# Mg5ZnO6 (Cmmm): adjusting the pressure to set the density

The task is to find the pressure that gives Mg5ZnO6 (Cmmm) a density of 4.13 g/cm³ within 0.01 g/cm³. Each run is an optB88-vdW calculation in CP2K 2026.2. Runs are restricted to the following settings: 0, 2.5, 5 and 7.5 GPa.

The first run, at 2.5 GPa, gives 4.07 g/cm³. So far the value is too low. The next setting follows from the fact that pressure raises the density, which points to 5 GPa. Its result is 4.13 g/cm³. The value is acceptably close to 4.13 g/cm³, so no further runs are needed.